At which pressure does SrCu2O3 (Cmmm) have a mean nearest-neighbour distance of 2.003 Å? We accept a deviation of 0.001 Å. The calculations use r2SCAN in the unnamed code. The available settings are 0, 1.5, 3 and 4.5 GPa. No other values can be used.

The search starts at 0 GPa, with a result of 2.013 Å. So far the result is too high. We use a known fact here: pressure usually brings the atoms closer together. This points to 3 GPa, which gives 2.003 Å. This is within the tolerance, so the search ends.